### Adjusting strain along [110] under uniaxial stress to reach a target volume per atom in Li2AlRh (F-43m)

For Li2AlRh (F-43m), we look for the strain along [110] under uniaxial stress that gives a volume per atom of 13.571 Å³ within 0.010 Å³. The volume per atom is calculated with r2SCAN, using GPAW 26.7.0. The available settings are 0, +1.2, +2.4 and +3.6 %. Values between them cannot be run.

At 0 %, the first run gives 13.325 Å³. At this point the result is too low. It is known that stretching a crystal usually gives it more volume. Applying this, the next setting is +1.2 %, and the run gives 13.406 Å³. A straight line through the last two runs reaches the target at about +3.6 %. The nearest available setting is +3.6 %, and it gives 13.577 Å³. The value is close enough to the target of 13.571 Å³, so no further run is needed.

For reference, the runs described so far are given below in the order of calculation.

```
strain (%)  volume per atom (Å³)
0                         13.325
1.2                       13.406
3.6                       13.577
```